Let us ask at what biaxial strain in the (001) plane the band gap of GaP (zinc blende) equals 2.02 eV, allowing a tolerance of 0.02 eV. The answer comes from calculations with HSE06@PBE, made in GPAW 26.7.0. The geometry of each crystal comes from an earlier relaxation with PBEsol, which is a different method from the one used here. For this question the available settings are -3, -2, -1 and 0 %, and the answer must be drawn from among them.

The search starts at 0 %, where the calculation gives 2.25 eV. The first run used a setting at one end of the available range, and its value came out too high. Only the settings on one side of it therefore remain, and the next is −2 %, which gives 2.02 eV. The target of 2.02 eV is thus met within the tolerance, and the search ends.